The pressure needed for a chosen mean nearest-neighbour distance in TiNiSi4 (Amm2)

For TiNiSi4 (Amm2), which pressure brings the mean nearest-neighbour distance to 2.418 Å, within 0.001 Å? We calculate it with LDA, using CP2K. The available runs are at 0, 2, 4 and 8 GPa only.

We start at 0 GPa and get 2.422 Å. So far the result is too high. The physics helps here: pressure usually brings the atoms closer together. Following that, we run 4 GPa and obtain 2.413 Å. A linear estimate through the last two runs points to about 1.8 GPa. We run the nearest setting, 2 GPa, and obtain 2.418 Å. That is within the tolerance, so the search stops here.